Tuning the longitudinal speed of sound of Al5In2Sb6As (Cm) through the share of Sb replaced by P

The question was at which share of Sb replaced by P the longitudinal speed of sound of Al5In2Sb6As (Cm) reached 6.141 km/s, within 0.090 km/s. We answered it with PET-MAD-S 1.6 calculations in UPET. The available settings were 0, 33.3, 50, 83.3 and 100 %. No others could be used.

The first run was at 50 %. It gave 5.006 km/s. The result fell short. We needed a second point, so we ran at 83.3 %. The value was 5.692 km/s.

That moved toward the target, but too little. We went further, to 100 %. It gave 6.156 km/s. That met the tolerance. The search was over after three runs.